The goal is to find the share of Mg replaced by Cd that gives KMgF3 (cubic perovskite) a density of 3.901 g/cm³, within 0.040 g/cm³. Calculations with r2SCAN in VASP are used for this. The calculations can only be done at 0, 33.3, 66.7 and 100 %.

I started at 100 %. This gives 4.068 g/cm³.

A value above the target at the end of the range leaves only one direction open. The run with 66.7 % comes next and gives 3.886 g/cm³.

The target of 3.901 g/cm³ is met within the tolerance. The search took two runs.

Interpolation between the runs suggests that 3.901 g/cm³ is reached exactly at about 69.4 %.